Among crystals that contain silicon: a crystal with a target minimum direct gap

Here, 16 crystals that contain silicon are candidates. One of them should have a minimum direct gap of 3.93 eV, within 0.10 eV. The candidates are calculated one by one with r2SCAN, using GPAW. Earlier work provides volume per atom for each candidate, as listed in the following table.

| candidate | structure | volume per atom (Å³) |
|---|---|---|
| TiSiC2 | Pmc2_1 | 11.5 |
| Si7Ge5 | Cm | 21.2 |
| Si5Sn | I-4m2 | 22.3 |
| Si2GePbO8 | C2 | 14.9 |
| Si3Ge3N8 | Pm | 11.4 |
| ZrSi2Ge2C | Imm2 | 19.4 |
| HfSi2O6 | C2 | 15.2 |
| Si3Ge4Sn | Amm2 | 23.1 |
| Si3SnC2 | P321 | 14.7 |
| Zr3SiO8 | Immm | 11.5 |
| Si2Sn2SO7 | Cm | 12.8 |
| HfSiO4 | P-4m2 | 10.2 |
| Zn4SiSnO8 | F-43m | 10.6 |
| SiGeO4 | Cmmm | 8.6 |
| Si7Sn | I-42m | 21.7 |
| ZnAu2SiS4 | I-4 | 20.5 |

For crystals that contain silicon, earlier results indicate that a larger volume per atom mostly goes with a smaller minimum direct gap. The candidates are chosen with this in mind.

The first choice is Si2GePbO8, with a result of 2.61 eV.

The value is too low. The next candidate, Zn4SiSnO8, has a smaller volume per atom (10.6 Å³). For it, 2.14 eV is obtained.

The result for Zn4SiSnO8 does not follow the rule of thumb. It is further from the target. More than the volume per atom must matter. The search continues. Being below the target, the result calls for a smaller volume per atom. The next candidate, SiGeO4 at 8.6 Å³, gives 3.96 eV.

The target of 3.93 eV is met by this crystal. The search stops here.